Target: a band gap of 0.25 eV for In3TeSeS (Cm), within 0.01 eV, to be reached by adjusting the pressure. Runs use LDA in GPAW 26.7.0. Before these runs, all structures were relaxed using r2SCAN+D3(BJ). The settings open to us are limited to 0, 1.5, 3 and 4.5 GPa.

At 0 GPa the result is 0.35 eV. First run at an end of the range: too high. Remaining settings all lie on one side, and 1.5 GPa is next, with 0.25 eV. With 0.25 eV at 1.5 GPa, the search ends after two runs.